Searching crystals of three elements for a target formation energy

Here 12 crystals of three elements are searched for a formation energy of -0.903 eV/atom, within 0.060 eV/atom, with one candidate at a time calculated by PET-MAD-S 1.6+D3(BJ) in UPET.

Values of the volume per atom for all candidates are available from earlier calculations and appear below.

```
candidate         volume per atom (Å³)
ZrSn3Se8 (P-3m1)                 26.02
AlIn7S8 (Cm)                     25.69
Hf3Si3N8 (R-3m)                  10.59
ZnSnS3 (R3c)                     19.82
MgZnCl4 (C2/m)                   21.54
Ga3InAs4 (P3m1)                  23.85
CdGeAs2 (I-42d)                  24.86
In2CdS4 (spinel)                 22.83
SrCaF4 (R-3m)                    14.71
In3Se2S (Cm)                     28.31
Cd7Se2S5 (I-4m2)                 25.90
Sc5In2N7 (C2/m)                  11.53
```

Among crystals of three elements, a larger volume per atom has mostly gone with a higher formation energy in earlier results, and this guides the search.

First comes ZrSn3Se8, with a formation energy of -0.694 eV/atom.

With the result above the target, CdGeAs2 is chosen for its smaller volume per atom of 24.86 Å³. It gives -0.138 eV/atom.

The result for CdGeAs2 went the wrong way, which shows that the volume per atom is not the only thing that counts. The search continues from here. Next, because the value is too high, comes MgZnCl4, whose volume per atom of 21.54 Å³ is smaller. Its result is -1.812 eV/atom.

Too low a result calls for a larger volume per atom, and Ga3InAs4, with 23.85 Å³, gives -0.391 eV/atom.

Taking a straight line through the last two results, a volume per atom of about 23.02 Å³ should meet the target. This makes In2CdS4, at 22.83 Å³, the next choice, and it gives -0.897 eV/atom.

The crystal thus meets the target within the tolerance, and the search ended.